Locating a crystal with a specified band gap among crystals of three elements

Target: a band gap of 3.53 eV, within 0.10 eV, among 10 crystals of three elements. Candidates are calculated sequentially with evGW0@r2SCAN in VASP. These calculations start from structures that had already been relaxed with r2SCAN.

The candidates, with their known values of mean atomic mass, are as follows.

```
candidate          mean atomic mass (u)
HfTi7O16 (P1)                      32.1
LiScO2 (I4_1/amd)                  21.0
Hf2GeN4 (P-3m1)                    69.4
MgHfN2 (P3m1)                      57.7
AlAuSe2 (I-42d)                    95.5
NaIrS2 (P-3m1)                     69.8
AlCuSe2 (I-42d)                    62.1
TiSi3O8 (Cmmm)                     21.7
WTeO6 (R-3)                        50.9
BaPtS3 (P6_3/mmc)                  85.7
```

The search draws on a trend seen in earlier results for crystals of three elements, where a higher mean atomic mass mostly comes with a smaller band gap.

1. The first candidate is AlCuSe2, with a calculated band gap of 2.04 eV.
2. As the value falls short of the target, a crystal with a lower mean atomic mass is chosen next. This is HfTi7O16, at 32.1 u, and the result is 4.21 eV.
3. The result lies above the target. We therefore move to a higher mean atomic mass and try WTeO6 (50.9 u), which gives 3.75 eV.
4. Drawing a straight line through the two most recent results points to a mean atomic mass near 59.9 u. We therefore try MgHfN2 (57.7 u) and obtain 3.71 eV.

The search ends here without a match. On the basis of the results so far and the rule guiding the search, the wanted crystal should have a mean atomic mass between 57.7 u and 62.1 u, but none of the candidates not yet calculated falls in that range. The closest result was that of MgHfN2, at 3.71 eV.